We want to find, among 11 crystals with the Heusler structure that contain tin, a crystal with a maximum atomic spin moment of 3.150 μB, allowing 0.100 μB either way. The maximum atomic spin moment is calculated for one candidate after another with PBEsol in the unnamed plane-wave code.

The following table collects the volume per atom of each candidate from earlier calculations.

| candidate | volume per atom (Å³) |
|---|---|
| MnRh2Sn | 14.929 |
| MnCo2Sn | 12.840 |
| MnNi2Sn | 13.236 |
| FeRu2Sn | 14.527 |
| VMn2Sn | 13.100 |
| Ni2ReSn | 13.618 |
| EuAu2Sn | 21.711 |
| AlFe2Sn | 12.965 |
| TiCo2Sn | 13.543 |
| CoRu2Sn | 14.281 |
| VCo2Sn | 13.077 |

Among crystals with the Heusler structure that contain tin, earlier results show that the maximum atomic spin moment is mostly larger when the volume per atom is larger. This guides our choice of candidate.

To begin, we take MnNi2Sn, which gives 3.411 μB.

To bring the value down toward the target, we try MnCo2Sn, with a smaller volume per atom of 12.840 Å³. The result is 3.146 μB.

This lies within the tolerance, so the search ends with this crystal.